# The density of crystals of space group I-43m: selecting a candidate with a desired value

To find a crystal with a density of 9.4 g/cm³, within 0.3 g/cm³, among 12 crystals of space group I-43m, the candidates are calculated successively with PBE in VASP 6.6.1. The following table lists the candidates together with their known mean atomic mass.

```
candidate	mean atomic mass (u)
Pd4B	87.30
Al4Cu	34.29
Hf4C	145.19
AlN	20.49
ZnBe3Se4	51.04
Mg7O	23.27
SiSe4	68.79
NiGe3O4	42.57
Zn3Sb4O6F6	47.01
BAs	42.87
Si4N	25.27
C4S	16.02
```

For crystals of space group I-43m, earlier results suggest that a higher mean atomic mass usually accompanies a higher density, and the candidates are chosen with this in mind.

The first calculation, for C4S, gives a density of 3.0 g/cm³.

This result is too low, so a crystal with a higher mean atomic mass is taken next: Pd4B, with a mean atomic mass of 87.30 u. It gives 9.4 g/cm³.

Accordingly, this is the crystal that was looked for, and no further candidates need be examined.